For ZrHfO4 (P-4m2), the biaxial strain in the (001) plane is sought at which the volume per atom comes to 11.407 Å³ (within 0.020 Å³). The runs use MACE-MPA-0 in MACE 0.3.16. Only the settings -1.5, -1, -0.5 and 0 % are available for runs.

First run: 0 %, giving 11.535 Å³.

The result so far is too high. As stretching a crystal usually gives it more volume, the search moves to -1 %, which yields 11.358 Å³.

A straight line through the last two runs reaches the target at about -0.72 %. The nearest available setting is -0.5 %, which gives 11.445 Å³.

No setting meets the target. -1 % and -0.5 % are neighbours whose results bracket 11.407 Å³, but neither lies within the tolerance. The closer is -0.5 %, with 11.445 Å³. A straight line between the two reaches 11.407 Å³ at about -0.72 %.